## Selection of a crystal from films with (11-20) faces for a set ionisation energy

A search was made among 15 films with (11-20) faces for an ionisation energy of 4.61 eV, within 0.10 eV, with each candidate calculated in turn using PBEsol in VASP 6.6.1. Earlier calculations had already provided the band gap for each candidate, as shown below.

```
candidate,crystal structure,film,band gap (eV)
AlGaAsN(11-20),P3m1,8.8 Å,0.463
Si3Ge2Sn(11-20),P3m1,"8.0 Å, H-capped",1.050
AlIn3P4(11-20),P3m1,4.1 Å,2.004
GaTlAsP(11-20),P3m1,10.2 Å,0.606
K4PdPt(11-20),R-3m,5.4 Å,0.988
CdSnP2(11-20),P3m1,4.1 Å,1.531
Ba2Ag2BiP(11-20),P-6m2,9.4 Å,0.534
CaSb2O6(11-20),P-31m,7.9 Å,1.683
In20As3P15N2(11-20),–,"10 Å, N at the surface",0.764
LiGaO2(11-20),R-3m,5.8 Å,2.549
K2ZnCdBi2(11-20),P-6m2,4.8 Å,1.014
MgZn2S3(11-20),P3m1,3.9 Å,2.914
ZnCdHgSe3(11-20),P3m1,4.2 Å,1.721
Cd2AsBr(11-20),P3m1,6.2 Å,0.367
CuAgBrCl(11-20),P3m1,7.9 Å,1.112
```

Earlier results for films with (11-20) faces showed that those with a larger band gap mostly had a higher ionisation energy, and this guided the choice of candidates. For K2ZnCdBi2(11-20), the first candidate, the calculated ionisation energy was 3.63 eV. Being too low, the result led to the choice of CaSb2O6(11-20), a crystal with a larger band gap of 1.683 eV, which yielded 7.17 eV. A straight line through the last two results put the target at a band gap of about 1.199 eV. Of the candidates left, CuAgBrCl(11-20) came nearest, at 1.112 eV, and it gave 5.56 eV. The value lay above the target, so the search moved to a smaller band gap. For Si3Ge2Sn(11-20), with 1.050 eV, the calculation gave 4.56 eV. With this result the search was complete, as the crystal met the target.